**Searching among crystals that contain arsenic for a wanted volume per atom**

I tried to identify which of 14 crystals that contain arsenic has a volume per atom matching 22.467 Å³ within 0.400 Å³. For this I ran LDA calculations in CP2K, one candidate at a time. The candidates and their known mean atomic mass are given in the following table.

```
candidate     structure  mean atomic mass (u)
Al5Sb4As            R3m                 69.69
B3Sb2As            Imm2                 58.48
AlGaIn2SbAs3         Pm                 84.11
CaMg2As2          P-3m1                 47.71
CoNiAsI            P3m1                 79.86
In4SbAs2P          P3m1                 95.23
In4As3N            Pmm2                 87.26
LaAlAsP            P3m1                 67.95
GaSb3As3P          Pmm2                 86.34
Al2Ga4As3P3       P-4m2                 54.21
InB2As3           P-3m1                 60.20
ZnAl2SiAs4        I-42m                 55.89
Zn2AsI             P3m1                 83.15
Al5GaAsP5          Pmm2                 36.20
```

I chose the next candidate based on earlier results for crystals that contain arsenic, where a higher mean atomic mass usually comes with a larger volume per atom. My first calculation was for Al5GaAsP5, with a result of 20.326 Å³. The value was too low. I therefore picked CaMg2As2, with a higher mean atomic mass of 47.71 u, and got 22.450 Å³. I took this crystal as the answer, having made two runs.